The aim is to find which of 12 crystals of space group Pm has a minimum direct gap of 0.705 eV to within 0.070 eV. Candidates are taken one at a time and calculated with PBE in Quantum ESPRESSO 7.5. We took the structures as relaxed with PBEsol and did not relax them again.

The table below lists the mean atomic mass of each candidate, which is already known.

| candidate | mean atomic mass (u) |
|---|---|
| Sc2GaN3 | 34 |
| GaInN2 | 53 |
| MgZn2CdO4 | 41 |
| Ga4SeS3 | 57 |
| Zn2CdSnO4 | 53 |
| BaTi2PbO6 | 54 |
| TaNbO5 | 51 |
| SiGe5N8 | 36 |
| ZrCu2PbSe4 | 93 |
| La8Te3Se3N4 | 99 |
| YAlN2 | 36 |
| La8Se3S3N4 | 83 |

In crystals of space group Pm, as earlier results show, the minimum direct gap mostly decreases as the mean atomic mass becomes higher. This served as our guide in the search. The first candidate is TaNbO5, and its minimum direct gap comes out as 2.475 eV. The result is above the target. We therefore pick La8Te3Se3N4, whose mean atomic mass is higher at 99 u, and obtain 0.730 eV. That matches the target of 0.705 eV, and the search stops after two runs.